## Finding the strain along [010] under uniaxial stress that gives W3Si4Ge2 (Fmm2) the wanted volume per atom

Our goal here: a volume per atom of 14.18 Å³ for W3Si4Ge2 (Fmm2), within 0.01 Å³, by choosing the right strain along [010] under uniaxial stress. All runs are done with SevenNet-l3i5 in SevenNet 0.13.0. You can pick from -1.2, 0, +1.2 and +2.4 %, and no other settings are possible for the runs.

At 0 %, our first calculation gives 14.26 Å³.

The result so far is too high. Since stretching a crystal usually gives it more volume, the next run uses -1.2 %, which gives 14.18 Å³. That is close enough to 14.18 Å³, and the search ends after two runs.